# Finding the strain along [11-20] under uniaxial stress at which NbSiC2 (P3m1) reaches a target uniaxial stress

The uniaxial stress of NbSiC2 (P3m1) depends on the strain along [11-20] under uniaxial stress. Using PBEsol in Quantum ESPRESSO, we search for the setting that brings it to 5.17 GPa, within 0.50 GPa. Runs are available at -2, -1, +1 and +2 % and at no other settings.

At +1 %, the calculation yields 2.76 GPa. It is known that more stretching needs more tensile stress. With the present value too low, the search therefore continues with +2 %, and the result is 5.39 GPa. With this value the target of 5.17 GPa is met within the tolerance, and the search is finished. If one interpolates between the runs, the value 5.17 GPa itself corresponds to a setting of about +1.92 %.